The question is at which pressure the lattice parameter c of Cd4Te3Se (R3m) reaches 43.37 Å, within 0.09 Å. Calculations with PBE in VASP answer it. The set of accessible settings is limited to 0, 2, 4 and 6 GPa.

The search starts at 0 GPa. The result is 45.10 Å. The current value is too high. It is known that pressure usually shortens the lattice parameters. The next setting is chosen on that basis. The run uses 4 GPa. It gives 43.81 Å. A straight line through the last two runs reaches the target at about 5.4 GPa. The nearest available setting is 6 GPa. It gives 43.31 Å. The tolerance is met. The search concludes with three runs in total.